To find a refractive index of 2.603, within 0.020, among 10 crystals of space group P3m1, I ran LDA calculations in Quantum ESPRESSO for one candidate after another.

Listed here is the band gap of each candidate, as obtained in earlier calculations.

| candidate | band gap (eV) |
|---|---|
| Al4AsP3 | 1.512 |
| Al2CS | 1.549 |
| ScInN2 | 1.559 |
| CaZrO3 | 3.584 |
| Al3GaIn2N6 | 1.823 |
| Zn2SeS | 1.461 |
| YScN2 | 1.172 |
| YAlN2 | 1.881 |
| Sc2Al3GaN6 | 0.950 |
| AlGa2N3 | 2.519 |

Earlier results for crystals of space group P3m1 show that those with a larger band gap mostly have a lower refractive index, and this is used to guide the choice of candidates. The first candidate is Sc2Al3GaN6, with a calculated refractive index of 2.739. Since the result is above the target, I chose a crystal with a larger band gap, namely Zn2SeS (1.461 eV), which gave 2.594. That matches the target of 2.603, so this crystal is the one looked for.